Our aim is to find the strain along [0001] under uniaxial stress at which BN (wurtzite) has a minimum direct gap of 8.173 eV, within 0.050 eV. To this end we carry out a series of PBEsol calculations in FLEUR MaX-R8.1. We should keep in mind that runs are possible only at 0, +1.2, +2.4 and +3.6 %.

At +1.2 %, the first calculation gives a value of 8.086 eV. That lies below the target. With only one run we do not yet know which way to move, so we add a run at 0 %, which yields 8.203 eV. Since this is within the tolerance of the target, the search ends at this point. To reach exactly 8.173 eV, interpolation between the runs indicates a setting of about +0.31 %.